Finding the strain along [010] under uniaxial stress that gives LaLuO3 (C2/m) a chosen volume per atom

The question is at which strain along [010] under uniaxial stress the volume per atom of LaLuO3 (C2/m) reaches 14.806 Å³. A tolerance of 0.007 Å³ is allowed. Calculations with PBE in VASP 6.6.1 answer it. Only the following settings can be computed: -1.5, -0.75, 0, +0.75 and +1.5 %.

We start at -1.5 %. The result is 14.780 Å³. The value so far is too low. We know that stretching a crystal usually gives it more volume. The next setting is therefore 0 %. It gives 14.845 Å³. From the last two runs, a straight line gives about -0.90 %. We take -0.75 %, the nearest setting. It returns 14.811 Å³. The target of 14.806 Å³ is met within the tolerance. The search stops here.